**Finding the biaxial strain in the (001) plane that gives Al3GaIn2P2N4 (P1) a chosen minimum direct gap**

We want to know at which biaxial strain in the (001) plane the minimum direct gap of Al3GaIn2P2N4 (P1) reaches 2.6 eV, within 0.1 eV. We answer this with GLLB-SC calculations in GPAW. The structures were not relaxed with the method used for these calculations. They come from an earlier relaxation with PBE. Runs are available at 0, +1.2, +2.4 and +3.6 % and at no other settings.

The search opens with a run at +2.4 %, which gives 2.2 eV. This is too low. With a single run we cannot tell which direction to move, so a second run is made at 0 %. It gives 2.6 eV. With 2.6 eV at 0 %, the target is met, and the search ends after two runs.